### Selecting from crystals of three elements by volume per atom

One at a time, 10 crystals of three elements are calculated with PET-MAD-S 1.6 in UPET until one has a volume per atom of 15.2 Å³, within 0.4 Å³. Each candidate comes with a known mean atomic mass, listed below.

| candidate | mean atomic mass (u) |
|---|---|
| BaRu2As2 (I4/mmm) | 97.9 |
| K2CO3 (P2_1/c) | 23.0 |
| InAu4Bi (R3) | 185.3 |
| ZrAlN2 (P-3m1) | 36.6 |
| LiAgF4 (P2_1/c) | 31.8 |
| TlCuO2 (P6_3/mmc) | 75.0 |
| LaPd2As2 (I4/mmm) | 100.3 |
| Al4GaN5 (R-3m) | 24.8 |
| Be4Te3Se (P-43m) | 62.2 |
| Zn2SeO (P-4m2) | 56.4 |

For crystals of three elements, earlier results link a higher mean atomic mass to a larger volume per atom in most cases, which guides the choice of candidate. Calculated first, Be4Te3Se gives 21.2 Å³. The value is too high, so K2CO3 is tried next for its lower mean atomic mass of 23.0 u. It gives 15.5 Å³. The search therefore ends here with the crystal sought.